It is to be determined at which biaxial strain in the (001) plane the density of Ga6Sb2As3P (P1) reaches 5.422 g/cm³, within 0.020 g/cm³. This is answered by calculations with PBEsol in VASP 6.6.1. The available settings are limited to -1.5, 0, +1.5 and +3 %, and no runs are possible at other values.

A first calculation at 0 % yields 5.288 g/cm³.

Because stretching a crystal usually lowers its density and the current value is too low, -1.5 % is chosen for the next run. It yields 5.411 g/cm³. The search therefore ends, the target of 5.422 g/cm³ having been reached within the tolerance after two runs.